# Finding the pressure at which Au5Sn (R32) reaches a target volume per atom

Here the pressure is varied until the calculated volume per atom of Au5Sn (R32) lies within 0.09 Å³ of 16.39 Å³. All runs use PET-OMAD-S in UPET. Calculations are limited to a fixed set of settings, namely 0, 5, 10, 15 and 20 GPa.

The search begins at 0 GPa, where the calculation gives 17.81 Å³. The value obtained so far is too high. Because pressure lowers the volume per atom, the search moves to 10 GPa, which gives 16.76 Å³. The linear estimate from the last two runs is about 13.5 GPa. Taking the nearest available setting, 15 GPa, the calculation gives 16.34 Å³. This result lies within the tolerance around the target of 16.39 Å³, so the search stops here after three runs.